Search over thickness of a film with (001) faces for a target surface energy of Ti2CrN3 (Immm)

This section finds the thickness of a film with (001) faces giving Ti2CrN3 (Immm) a surface energy of 2.029 J/m², within 0.010 J/m², using SevenNet-0 calculations in SevenNet. Runs exist for 4.4, 8.8, 13.1 and 17.5 Å only. Other settings are not covered.

Starting value: 2.002 J/m² at 13.1 Å.

Since the result falls short of the target and one run cannot show the trend, 17.5 Å is tried next. Result: 1.990 J/m².

The last step moved away from the target. The next run is on the other side, at 8.8 Å, and gives 2.026 J/m².

This is within the tolerance, and the search ends.